Adjusting the density of CaF2 (fluorite) by biaxial strain in the (001) plane

We want to find the biaxial strain in the (001) plane at which the density of CaF2 (fluorite) comes to 3.15 g/cm³, to within 0.01 g/cm³, and use PBEsol calculations in VASP 6.6.1 for this purpose. We cannot choose the setting freely, because runs are possible only at -1, 0, +1 and +2 %.

We start at 0 % and obtain 3.25 g/cm³.

Our current result is too high. We know from physics that stretching a crystal usually lowers its density. This points to +2 % as the next setting, and the calculation gives 3.15 g/cm³. This is within the tolerance of the target, so the search ends here.